Goal: the share of N replaced by C that brings the lattice parameter c of NbMoN2 (Pmm2) to 5.1626 Å, within 0.0010 Å. Each run is a calculation with SevenNet-l3i5 in SevenNet. The setup allows runs at 0, 6.25, 12.5 and 25 %, with no settings in between or beyond these.

First run: at 6.25 %, the value is 5.1713 Å.

The value is too high, but one point does not show the direction. I try 25 % next, which gives 5.1882 Å.

This made things worse, so I switch to the other side and run at 0 %, which gives 5.1627 Å.

With this result inside the tolerance, the search is complete after three runs.